Screening crystals of space group P3m1 for a specified Young's modulus

One candidate at a time, the Young's modulus of 9 crystals of space group P3m1 is calculated with EAM in LAMMPS until one comes to 135.5 GPa, within 3.0 GPa.

Previously calculated mean nearest-neighbour distance for each candidate:

```
candidate  mean nearest-neighbour distance (Å)
Fe2Co5Ni3                                2.503
CoCuPt                                   2.545
TiTaCo                                   2.668
Fe2Co5Pd3                                2.534
Fe2Co5Pt3                                2.525
Al3CuPt                                  2.534
Ni2CuPt                                  2.502
CoNiCu3Pt                                2.523
Fe3CoNiPt                                2.424
```

For crystals of space group P3m1, previous results link a larger mean nearest-neighbour distance to a lower Young's modulus in most cases, which informs the next choice.

The search starts with Fe2Co5Pt3, which gives 151.1 GPa. Too high. The next choice is CoCuPt, whose mean nearest-neighbour distance is larger at 2.545 Å. It yields 136.7 GPa. The target value 135.5 GPa is met by this crystal, and the search stops.